**Finding the biaxial strain in the (0001) plane that gives NiPtTe2 (R3m) a chosen Fermi velocity**

Sought: the biaxial strain in the (0001) plane at which NiPtTe2 (R3m) has a Fermi velocity of 6.960 ×10⁵ m/s, within 0.010 ×10⁵ m/s. Calculations with LDA in VASP 6.6.1. The available settings are limited to -0.5, 0, +0.5 and +1 %.

At 0 % the value is 7.031 ×10⁵ m/s. Too high, direction unknown from one run. Second run at +0.5 % gives 6.960 ×10⁵ m/s. That matches 6.960 ×10⁵ m/s within tolerance, and the search stops here, after two runs.